We look for a crystal among 11 crystals of the NiAs type with a mean nearest-neighbour distance of 3.28 Å. A deviation of up to 0.02 Å is accepted. Each candidate is calculated separately with VASP 6.6.1 at the PBE level.

The mean atomic mass is already known for every candidate. It is listed below.

```
candidate  mean atomic mass (u)
MnSb                       88.3
NiSb                       90.2
LaTe                      133.3
CrSe                       65.5
CdSb                      117.1
GaSn                       94.2
MnBi                      132.0
AgTe                      117.7
MoN                        55.0
NaCl                       29.2
MnAs                       64.9
```

For crystals of the NiAs type, earlier results link mean atomic mass and mean nearest-neighbour distance. A higher mean atomic mass usually means a larger mean nearest-neighbour distance. The choice follows that link.

We start with MnSb. The result is 2.75 Å.

The value falls short. MnBi has a higher mean atomic mass, namely 132.0 u. We calculate it and get 2.88 Å.

This is too low. So we pick a crystal with a higher mean atomic mass: LaTe, at 133.3 u. It gives 3.27 Å.

The result is close enough to the target. So this crystal is the one we wanted.